We are looking for a crystal among 10 sheets that contain carbon whose density of states near the Fermi level is 0.42 states/eV per atom, to within 0.01 states/eV per atom. Each candidate is calculated with rev-vdW-DF2 in VASP, one after the other. We start from the mean nearest-neighbour distance of each candidate, which earlier calculations provide:

| candidate | form | mean nearest-neighbour distance (Å) |
|---|---|---|
| Nb2CS2 | 2 layers | 2.337 |
| Ge2PbC3 | 2 layers | 1.962 |
| LiC12 | 2 layers | 1.501 |
| GePbTeC | 2 layers | 2.289 |
| VInGeC | 2 layers | 2.320 |
| Si2Pb3C3 | single layer | 2.048 |
| SiSnPbC | 3 layers | 2.215 |
| B2TeC | 4 layers | 1.794 |
| Si2SnC3 | 2 layers | 1.837 |
| Ti2Te2C | 2 layers | 2.378 |

Among sheets that contain carbon, a larger mean nearest-neighbour distance has mostly gone together with a higher density of states near the Fermi level in earlier results. That trend helps decide which candidate to try next.

The search begins with Ti2Te2C, with a density of states near the Fermi level of 0.82 states/eV per atom. The target lies lower, so we went to a crystal with a smaller mean nearest-neighbour distance: B2TeC, at 1.794 Å, which gives 0.23 states/eV per atom. From a linear estimate through the last two points, the target corresponds to a mean nearest-neighbour distance near 1.982 Å. The closest candidate left is Ge2PbC3, at 1.962 Å, which yields 0.17 states/eV per atom. Against the rule of thumb, Ge2PbC3 takes us further from the target. Clearly the mean nearest-neighbour distance is not the only factor. Since the value is too low, we picked VInGeC, which has a larger mean nearest-neighbour distance of 2.320 Å. The result is 0.41 states/eV per atom. This crystal meets the target within the tolerance, so no further candidates were needed after four runs.